Among 13 crystals that contain arsenic, we look for a crystal whose band gap equals 1.2 eV within 0.1 eV. Each candidate is calculated in turn with r2SCAN in GPAW 26.7.0.

The following table gives the mean nearest-neighbour distance of each candidate as obtained in earlier calculations.

```
candidate	mean nearest-neighbour distance (Å)
GaIn5Sb3As3 (Cm)	2.6412
KAs4IO6 (P6/mmm)	2.0802
KZn4As3 (P4/mmm)	2.6386
Al3In2As4P (Cm)	2.4568
Ga2AsN (P3m1)	2.1284
AlGa2As2N (I-4m2)	2.2526
SrCu2As2 (I4/mmm)	2.6344
AlGa2Sb2As (P3m1)	2.5582
GaIn2As2P (P3m1)	2.5142
LiGa3As2Se2 (P-4m2)	2.4577
ZnSiAs2 (I-42d)	2.3883
B2AsP (Pm)	1.9927
YPtAs (half-Heusler)	2.7651
```

We rely on earlier results for crystals that contain arsenic, in which a larger mean nearest-neighbour distance mostly accompanies a smaller band gap, to select among the candidates.

1. We start with KAs4IO6, whose band gap comes out at 3.0 eV.
2. This is too high, so we turn to a crystal with a larger mean nearest-neighbour distance: AlGa2Sb2As, with 2.5582 Å, gives 0.0 eV.
3. The last two results place the target at a mean nearest-neighbour distance of about 2.3670 Å on a straight line. Nearest among the remaining crystals is ZnSiAs2 (2.3883 Å), which gave 1.4 eV.
4. A linear estimate from the last two points suggests a mean nearest-neighbour distance near 2.4126 Å. The closest remaining candidate is Al3In2As4P, at 2.4568 Å, giving 1.5 eV.
5. For Al3In2As4P, the value departs from the target instead of approaching it, so mean nearest-neighbour distance only partly guides the choice. We proceed with further candidates. To bring the value down, we select GaIn2As2P, whose mean nearest-neighbour distance of 2.5142 Å is larger, and obtain 0.3 eV.
6. The straight line through the last two results meets the target at a mean nearest-neighbour distance of about 2.4711 Å, so LiGa3As2Se2, with 2.4577 Å, comes next. It gives 1.2 eV.

With this result, the search finds the crystal that matches the target of 1.2 eV.